The question was at which share of Ge replaced by C GeSn (zinc blende) would have a mean nearest-neighbour distance of 2.462 Å, to within 0.020 Å. Calculations with SevenNet-l3i5 in SevenNet were used to answer it. Runs were possible only at the settings 0, 25, 50, 75 and 100 %, so the calculations were limited to these values.

The search began at 50 %, with a result of 2.373 Å.

The value was below the target. Since one run could not show the direction, a second run was made at 25 %, which gave 2.460 Å. This met the target of 2.462 Å within the tolerance, so the search was complete.